Which pressure gives ScGaO3 (R32) a band gap of 3.68 eV, within 0.03 eV? We address this with LDA calculations in SIESTA. The geometries come from an earlier relaxation with PBE. Calculations are available only at 0, 4, 8 and 16 GPa.

We start at 16 GPa. This gives 4.03 eV. At the edge of the available range, the first setting gives a value above the target. The search is thus restricted to one side. Setting 8 GPa is tried next and yields 3.82 eV.

The last two runs define a straight line. This line meets the target at about 2.7 GPa. We use 4 GPa, the nearest available setting, and obtain 3.68 eV. This agrees with the target within the tolerance, and the search ends.